Among 8 crystals that contain gallium, we look for one with an effective hole mass of 1.009 mₑ, within 0.040 mₑ, calculating each candidate separately with r2SCAN in GPAW. All geometries had been relaxed with LDA prior to the calculations reported here. Earlier calculations give the band gap for every candidate, as shown in the table.

| candidate | structure | band gap (eV) |
|---|---|---|
| AlGaO3 | R3c | 4.99 |
| AlGa2InS6 | R3 | 1.75 |
| LuAlGa2S6 | R3 | 1.50 |
| Ga2AsP | Pmn2_1 | 1.69 |
| Ga4Sb2AsP | I-4 | 1.20 |
| Al4GaP5 | Imm2 | 1.89 |
| Ga5InAs3P3 | P3m1 | 0.68 |
| ScAlGa2S6 | R3 | 1.36 |

The choice here is guided by earlier results for crystals that contain gallium: a larger band gap mostly comes with a larger effective hole mass. We start with LuAlGa2S6, which gives 1.117 mₑ. Since the value is too high, we turn to Ga4Sb2AsP, with a smaller band gap of 1.20 eV. The result is 0.144 mₑ. A linear estimate from the last two results places the target near a band gap of 1.47 eV. The closest remaining candidate is ScAlGa2S6 (1.36 eV), which yields 1.011 mₑ. This crystal meets the target within the tolerance, which ends the search after three runs.